At which thickness of a film with (110) faces does the work function of TiRu (CsCl type) reach 4.474 eV, within 0.008 eV? Calculations with PBE in Quantum ESPRESSO answer this. The settings open to calculation are 6.5, 8.7, 10.9 and 13.1 Å, and no others.

First run at 13.1 Å: 4.420 eV.

The result of the first run, made at an end of the range, is too low. Only settings on one side are left, and 10.9 Å comes next, giving 4.471 eV. The result is within the tolerance, and the search stops.